## Choosing among films that contain fluorine to match a set electron affinity

This page records a search among 12 films that contain fluorine for an electron affinity of 2.850 eV, with a tolerance of 0.100 eV. Each candidate is calculated in turn with PBEsol in Quantum ESPRESSO.

The mean nearest-neighbour distance of each candidate is already known from earlier calculations and is listed below.

```
candidate      crystal structure                              film  mean nearest-neighbour distance (Å)
Si3F(0001)                     –  10 Å, H-capped, F at the surface                                 1.98
Li2MnO2F(010)                 Cc                             4.4 Å                                 1.86
LiVF4(110)                I4_1/a                             6.9 Å                                 1.92
CsKSiF6(110)               F-43m                            12.1 Å                                 1.96
YOF(100)                  P4/nmm                             9.5 Å                                 2.23
CaClF(111)                     –             8 Å, F at the surface                                 2.77
CaF2(001)                   Pnma                             3.5 Å                                 2.22
Li2TiF6(001)            P4_2/mnm                            17.8 Å                                 1.89
NaMgF3(001)                 Pnma                             8.0 Å                                 2.02
Sc3C2F(11-20)              P-3m1                             9.9 Å                                 2.15
BaZnF4(110)               Cmc2_1                            12.1 Å                                 2.09
SrCaF4(11-20)               R-3m                             5.9 Å                                 2.32
```

Previous results for films that contain fluorine point to a trend: a larger mean nearest-neighbour distance mostly comes with a smaller electron affinity. The search follows this trend.

We start with CaF2(001), which gives 1.595 eV.

This is below the target, so we move to a crystal with a smaller mean nearest-neighbour distance, namely Si3F(0001) (1.98 Å), which gives 5.742 eV.

The last two results, taken on a straight line, reach the target at a mean nearest-neighbour distance of approximately 2.15 Å. The candidate closest to this value is Sc3C2F(11-20) (2.15 Å), for which the result is 2.866 eV.

This is the crystal we were looking for, so the search ends here.